Aim of these runs: find the biaxial strain in the (001) plane at which the strain normal to the plane of SnPbTeS (Pmm2) comes to 1.584 % within 0.300 %. Method: MACE-MPA-0, program: MACE 0.3.16. I can only run the calculations at -3, -1.5, +1.5 and +3 %.

First run at +3 %: -2.257 %. The value so far is too low. Since a crystal that is stretched in a plane usually gets thinner across it, I moved to +1.5 %, which gives -1.203 %. Taking the last two points as a straight line puts the target at roughly -2.5 %, so I go to -3 %, the nearest setting. It gives 3.324 %. A straight line through the last two runs reaches the target at about -1.3 %. The nearest available setting is -1.5 %, which gives 1.444 %. This is close enough to 1.584 %, and the search ends.